Calculations with PBEsol in VASP locate the strain along [010] under uniaxial stress at which the transverse strain of AlIn6Sb2As5 (Cm) comes to -0.272 %, accepting a deviation of 0.030 %. We compute this quantity only at -1, -0.5, +0.5 and +1 %.

A first calculation at +0.5 % gives -0.140 %. With the current value too high, we turn to +1 %, because a crystal that is stretched in one direction usually shrinks across it. This run yields -0.281 %. With this value inside the tolerance around the target of -0.272 %, the search concludes. The runs, interpolated, reach precisely -0.272 % at approximately +0.968 %.